# Target volume per atom of Pt3IrSi2Ge2 (Pm) by varying the biaxial strain in the (001) plane

At which biaxial strain in the (001) plane does the volume per atom of Pt3IrSi2Ge2 (Pm) reach 16.338 Å³, within 0.020 Å³? Calculations with PBE in VASP 6.6.1 answer this. The possible settings are 0, +1, +2 and +3 %, and no others.

The first run, at 0 %, gives 15.854 Å³.
The value so far is too low. Since stretching a crystal usually gives it more volume, the next setting is +2 %, which gives 16.177 Å³.
From a straight line through the last two runs, the estimate is +3.0 %. The run at +3 %, nearest to it, gives 16.339 Å³.
That is within tolerance, so no further run is needed. The search took three runs.